The task: find the thickness of a film with (10-10) faces at which the mean nearest-neighbour distance of Hf (hcp) comes to 3.104 Å, within 0.001 Å. The runs use PBE in VASP. We may pick from 8.3, 11.1, 13.9 and 16.6 Å. No other setting can be run.

First try: 8.3 Å. This gives 3.075 Å. At the end of the range, the first run gave a value that is too low. That leaves settings on one side only. Next is 11.1 Å, which gives 3.095 Å. Right direction, too short a step. We go on to 13.9 Å and get 3.097 Å. That step went the right way, but not far enough. So 16.6 Å, further on, comes next. It gives 3.104 Å. It meets the tolerance. In total the search took four runs.